## Which biaxial strain in the (0001) plane gives the density we want for Nb2TeSe3 (P3m1)

Goal: find the biaxial strain in the (0001) plane that brings the density of Nb2TeSe3 (P3m1) to 7.132 g/cm³, give or take 0.020 g/cm³. Method: PBE+D3(BJ), code: VASP. Only -2, -1, 0, +1 and +2 % are available as settings for a run.

Starting point: 0 %, which gives 7.023 g/cm³. The current result is too low. It helps to recall that stretching a crystal usually lowers its density. Following that, we moved to −1 %, with a result of 7.133 g/cm³. This is within the tolerance, and the search is complete after two runs.